Among 11 crystals of four elements, we look for a formation energy of -0.8003 eV/atom, within 0.1000 eV/atom. One candidate at a time, r2SCAN calculations in VASP give the formation energy.

Earlier calculations give the mean nearest-neighbour distance for every candidate, as the following table shows.

```
candidate   structure  mean nearest-neighbour distance (Å)
TiAl3Co3W        R-3m                                2.615
TiCrAlC         P-3m1                                2.185
SrSnB2O6          R-3                                1.562
Zn4TeSeS2        P3m1                                2.398
Li6PClO5        F-43m                                1.847
ZrTi2VO8           Cm                                1.863
HfNiRuSi2        Cccm                                2.400
MgV2ZnO6         Amm2                                1.823
Ba2ScNbO6        Amm2                                2.138
ZnCdGe4O10       Amm2                                1.855
Ta3AlCN3         Pmm2                                2.117
```

Earlier results for crystals of four elements show that those with a larger mean nearest-neighbour distance mostly have a higher formation energy. We use this to guide the choice.

1. For SrSnB2O6, the first candidate, we get -2.6537 eV/atom.
2. This is too low, so we move to a crystal with a larger mean nearest-neighbour distance: Ta3AlCN3, with 2.117 Å. It gives -0.9153 eV/atom.
3. From the last two points, a straight line gave about 2.154 Å for the mean nearest-neighbour distance at the target. Ba2ScNbO6, with 2.138 Å, was nearest among those left and gave -3.4203 eV/atom.
4. Contrary to the rule of thumb, the value for Ba2ScNbO6 lies further off, so the mean nearest-neighbour distance is not the whole story. We need a higher result, so we take TiAl3Co3W, with a larger mean nearest-neighbour distance of 2.615 Å. The calculation gives -0.1695 eV/atom.
5. Fitting a straight line to the last two results gives about 2.522 Å for the mean nearest-neighbour distance. The closest candidate left is HfNiRuSi2 (2.400 Å), which yields -0.7640 eV/atom.

This crystal meets the target of -0.8003 eV/atom, so the search ends after five runs.